We determine the pressure for which the Drude plasma energy of LaTe (rock salt) equals 5.16 eV within 0.01 eV, and we do so by running PBEsol calculations in the unnamed code. The calculations are possible at 0, 1.5, 3 and 4.5 GPa and at no other setting.

At 1.5 GPa, our first run yields 5.07 eV. The value lies below the target. Since a single run does not tell us the direction, we try 3 GPa next and obtain 5.16 eV. The search stops here, with two runs in total, because this value matches 5.16 eV closely enough.